Which of 13 crystals that contain vanadium has a formation energy of −1.65 eV/atom, within 0.07 eV/atom? We calculated the formation energy with PBE in GPAW 26.7.0, one candidate at a time.

The mean atomic mass of each candidate is already known and is listed below.

```
candidate     structure  mean atomic mass (u)
V2Cu2O7            C2/m                    31
TaVC2              R-3m                    64
VRuSi      half-Heusler                    60
Ti3VW2N6           Amm2                    54
VWC              Pna2_1                    82
Ta5VC6            P-3m1                    86
HfV3             P4/mmm                    83
VRuSi             P-62m                    60
HfTaVC3           P-3m1                    74
TaV              P2_1/m                   116
BaCaV2O6         P4/mmm                    38
V4Ge3SnH4         P-6m2                    45
Ta2VCN2            Amm2                    75
```

The choice of candidates was guided by earlier results for crystals that contain vanadium, in which a higher mean atomic mass mostly goes with a higher formation energy.

The calculation for V4Ge3SnH4, taken first, gives −0.10 eV/atom. Since the result is too high, V2Cu2O7, whose mean atomic mass is lower at 31 u, was calculated next, giving −1.64 eV/atom. With the tolerance met, this crystal is identified as the one sought.